At which strain along [0001] under uniaxial stress does the minimum direct gap of AlBSbP (P3m1) reach 1.32 eV, within 0.01 eV? Calculations with PBE in PySCF answer this. Before these calculations, the structures were relaxed with PBEsol. Only the settings 0, +0.8, +1.6 and +2.4 % are available for runs.

Starting at +1.6 %, the calculation gives 1.37 eV.

With the result too high and only one point so far, a second run at +0.8 % is needed. It yields 1.33 eV. This is within the tolerance of the target, so the search ends after two runs.